The question is which biaxial strain in the (100) plane brings the volume per atom of HfNb3N4 (Imm2) to 11.32 Å³ within 0.02 Å³. It is answered by runs with r2SCAN in VASP 6.6.1. Results can be obtained at 0, +1, +2 and +3 % only.

The search starts at 0 %. The result is 10.85 Å³.

So far the value is too low. It is known that stretching a crystal usually gives it more volume. This points to +1 % as the next setting. The result is 11.01 Å³.

The linear estimate from the last two runs is about +2.9 %. The next run uses the nearest available setting, +3 %, and gives 11.32 Å³.

This is within the tolerance. The search ends.

Each run above appears in the table below. The rows follow the order of the runs.

| strain (%) | volume per atom (Å³) |
|---|---|
| 0 | 10.85 |
| 1 | 11.01 |
| 3 | 11.32 |